The aim here is to find the biaxial strain in the (001) plane at which Zr3HfO8 (P-4m2) has an in-plane stress of -12.29 GPa, within 1.00 GPa. The calculations use PBEsol in VASP. We only have calculations at -2, -1, +1 and +2 %, so those are the settings to choose from.

We start at -1 %, which gives -6.00 GPa. The value so far is too high. Since more stretching needs more tensile stress, the next setting to try is -2 %, which gives -12.37 GPa. That is within the tolerance, so the search stops here. Between the runs, an interpolated estimate for exactly -12.29 GPa is about -1.99 %.